Using UPET with PET-OMAD-S, I searched for the biaxial strain in the (11-20) plane at which the density of NbCrAlC (P-6m2) comes to 5.923 g/cm³, within 0.010 g/cm³. The runs are limited to the following settings: 0, +0.8, +1.6 and +2.4 %.

The first calculation, at 0 %, gives 6.048 g/cm³.

Stretching a crystal usually lowers its density. Given that the value is too high, +1.6 % is the sensible next setting, and it gives 5.921 g/cm³.

This one is inside the tolerance, and the search ends with two runs.

For exactly 5.923 g/cm³, interpolation between the runs gives roughly +1.575 %.